Question: at which pressure does Al2Co (Cmmm) reach a density of 5.30 g/cm³, to within 0.02 g/cm³? The answer comes from PBE calculations run in SIESTA 5.4.2. Runs exist for 0, 5, 10 and 15 GPa and for no other settings.

Starting at 0 GPa, we get 4.86 g/cm³.
So far the result is too low. We know that pressure raises the density, so the search moves to 5 GPa. That run gives 5.02 g/cm³.
Drawing a straight line through the last two results puts the target near 13.8 GPa. The nearest setting we can use is 15 GPa, with a result of 5.29 g/cm³.
That result is within the tolerance, which ends the search.

The table below lists every run from the text above, from first to last.

| pressure (GPa) | density (g/cm³) |
|---|---|
| 0 | 4.86 |
| 5 | 5.02 |
| 15 | 5.29 |